At what biaxial strain in its plane does the film height of MoSe2 (single layer) reach 3.721 Å, to within 0.004 Å? We answer this with calculations using PBEsol in SIESTA. We are restricted to the settings -1.5, 0, +1.5 and +3 %, since runs are possible at these and at no others.

We begin at +1.5 % and obtain 3.750 Å. Too high so far. To learn which way the value moves, we add a run at 0 %, which yields 3.778 Å.

From a linear estimate, about +3.1 % should hit the target. The closest available setting is +3 %, and its result is 3.721 Å. That result is close enough to the target of 3.721 Å, and the search ends after three runs.

All of the calculations discussed so far are summarised below, in the order in which they were made.

| strain (%) | height (Å) |
|---|---|
| 1.5 | 3.750 |
| 0 | 3.778 |
| 3 | 3.721 |